Using VASP with PBE, we search for the biaxial strain in the (10-10) plane at which the density of CdCO3 (R-3c) comes to 4.864 g/cm³ within 0.009 g/cm³. The calculations are limited to a fixed set of settings, namely -3.6, -2.4, -1.2 and 0 %.

We start at 0 %, which gives 4.746 g/cm³. So far the value is too low. Since stretching a crystal usually lowers its density, the next run moves to the side that this points to, with -1.2 %, and gives 4.806 g/cm³. A straight line through the last two runs reaches the target at about -2.4 %. The nearest available setting is -2.4 %, which gives 4.868 g/cm³. This meets the tolerance, and the search ends here, having taken three runs in total.